For AsOF (Cc), the pressure is varied until the minimum direct gap is within 0.01 eV of 4.13 eV. The runs use optB88-vdW in VASP. All structures had previously been relaxed with HSE06+D3. No runs can be made at settings other than 0, 2, 4 and 8 GPa.

The first run, at 0 GPa, gives 4.31 eV. The first run used the setting at one end of the range. Its value was too high. Only settings on one side are left, so 2 GPa is next. It gives 4.18 eV.

Continuing in the same direction, the next run is at 8 GPa and yields 4.06 eV. A straight line through the last two runs reaches the target at about 4.5 GPa. The nearest available setting is 4 GPa, which gives 4.13 eV. This is within the tolerance, and the search ends here.